We want the share of S replaced by Cl at which SnSeS (sheet) has a film height of 3.186 Å. A deviation of up to 0.003 Å is acceptable. The calculations use PBEsol in VASP 6.6.1. Only the settings 0, 8.33, 14.29 and 25 % are open to us.

We begin at 14.29 %. The result is 3.192 Å.

Too high so far. We cannot yet tell which way to move. The second run, at 0 %, yields 3.062 Å.

The target is bracketed by 0 % and 14.29 %. A run at 8.33 %, inside that range, gives 3.184 Å.

The target was 3.186 Å. This result lies within the tolerance, so we stop after three runs.

Here is the full list of runs, in the order in which they were made.

| share replaced (%) | height (Å) |
|---|---|
| 14.29 | 3.192 |
| 0 | 3.062 |
| 8.33 | 3.184 |